**Screening aluminium-doped crystals that contain silicon for a target substitution energy**

We search 11 aluminium-doped crystals that contain silicon for a substitution energy of 1.93 eV. The tolerance is 0.06 eV. Candidates are calculated one after the other with r2SCAN in the unnamed plane-wave code.

The table lists the change in volume per atom of each candidate, taken from earlier calculations.

| candidate | crystal structure | defect | change in volume (%) |
|---|---|---|---|
| Hf3Si2 | P4/mbm | Al-doped, cell of 30 atoms | 0.596 |
| Si3GeSn | R3m | Al-doped, cell of 30 atoms | 0.560 |
| Si3Sn | R-3m | Al-doped, cell of 32 atoms | -1.290 |
| MoSiC2 | P6_3mc | Al-doped, cell of 32 atoms | 0.838 |
| Zn2SiGeAs4 | I-4 | Al-doped, cell of 32 atoms | 0.543 |
| MgZnSiO4 | Imma | Al-doped, cell of 56 atoms | 0.262 |
| SiGeO4 | Cmmm | Al-doped, cell of 48 atoms | 0.941 |
| Mo5Si3 | I4/mcm | Al-doped, cell of 48 atoms | 0.384 |
| SiGe3O8 | C2/m | Al-doped, cell of 48 atoms | 1.034 |
| Ni4Si3Ge | R3 | Al-doped, cell of 32 atoms | -0.688 |
| CoNiPt2Si4 | Pm | Al-doped, cell of 32 atoms | 1.843 |

The choice follows a trend from earlier results for aluminium-doped crystals that contain silicon: where the change in volume per atom is larger, the substitution energy is mostly higher.

We start with Al-doped MgZnSiO4. It gives 0.47 eV.

Below the target, the search moves to a larger change in volume per atom and takes Al-doped CoNiPt2Si4 (1.843 %). This gives 1.94 eV.

The tolerance is met. The search is complete after two runs.